## A search over thickness of a film with (11-20) faces for a target band gap in AlAs (wurtzite)

This protocol describes a search for the thickness of a film with (11-20) faces at which the band gap of AlAs (wurtzite) equals 1.52 eV within 0.02 eV. All runs use PBE in GPAW. The runs can only be carried out at the following settings: 4, 8.1, 12.1 and 16.2 Å.

At 8.1 Å, the first calculation gives 1.74 eV. This is too high, and one point alone does not tell us which way to move. The second run, at 12.1 Å, gives 1.57 eV. Right direction, not far enough. A run at 16.2 Å gives 1.52 eV. This lies within the tolerance around the target of 1.52 eV, so the search ends after three runs.

The following table summarises the runs in the sequence in which they were performed.

| thickness (Å) | band gap (eV) |
|---|---|
| 8.1 | 1.74 |
| 12.1 | 1.57 |
| 16.2 | 1.52 |